I wanted one of 12 sheets that contain magnesium with a band gap of 2.14 eV, within 0.20 eV. The candidates were calculated one by one with r2SCAN in VASP. Here is the mean nearest-neighbour distance for each candidate, taken from earlier calculations:

| candidate | mean nearest-neighbour distance (Å) |
|---|---|
| CaMg4ZnCl12 | 2.5033 |
| MgSi12 | 2.2990 |
| Mg2Br3Cl | 2.5890 |
| MgGeBr6 | 2.5200 |
| MgGeSn2O4 | 2.0538 |
| MgC12 | 1.5038 |
| Mg3SiPb2Cl18 | 2.4236 |
| MgB12 | 1.7404 |
| MgI2 | 2.9315 |
| Mg2Br3F | 2.4735 |
| MgGe12 | 2.4022 |
| Mg2IBr3 | 2.6604 |

The earlier results for sheets that contain magnesium point to a trend: a larger mean nearest-neighbour distance mostly goes along with a larger band gap. That's what guides the choice here. First up: Mg2Br3F, with a band gap of 3.06 eV. That's above the target. Next is MgGe12, whose mean nearest-neighbour distance is smaller at 2.4022 Å, and it gives 0.00 eV. Too low. Moving to a larger mean nearest-neighbour distance, the next candidate is Mg3SiPb2Cl18 (2.4236 Å), which gives 2.02 eV. This one meets the target of 2.14 eV, so the search ends here after three runs.